The aim here is to find at which biaxial strain in the (010) plane the volume per atom of AlH3 (Pnnm) comes to 9.337 Å³, within 0.030 Å³. I answer this with PBEsol calculations in VASP 6.6.1. Calculations can be carried out only at the following settings: -4.5, -3, -1.5 and 0 %.

The initial calculation at 0 % resulted in 9.534 Å³.

It is known that stretching a crystal usually gives it more volume. As my value so far was too high, I moved to −1.5 %, where the calculation gave 9.326 Å³. The result agrees with the target within the tolerance, and the search was complete after two runs.